Worked exercise: screening crystals of space group P3m1 for a given band gap

Out of 9 crystals of space group P3m1, the aim was to find one with a band gap of 1.859 eV, allowing 0.070 eV. Candidates were calculated one after another with revTPSS in VASP 6.6.1. The structures used here had first been relaxed with a different method, PBEsol. The mean atomic mass of each candidate was already known and was listed in the table below.

```
candidate   mean atomic mass (u)
Nb6WC2O5                   60.38
LaLuO3                     72.38
CoNiPd                     74.68
GeSn2Te2Se                107.37
HfSi4C5                    35.09
AlGaIn4As6                 83.79
Sc3GaIn2N6                 43.19
FeCoPd                     73.73
YScGa2N4                   41.17
```

For crystals of space group P3m1, earlier results indicated that a higher mean atomic mass mostly went with a smaller band gap. We used this to choose among the candidates.

Starting with CoNiPd, we found a band gap of 0.000 eV. The last value fell short of the target, so YScGa2N4, with its lower mean atomic mass of 41.17 u, was calculated next, giving 1.850 eV. With the value inside the tolerance around the target of 1.859 eV, this crystal was the answer, found after two runs.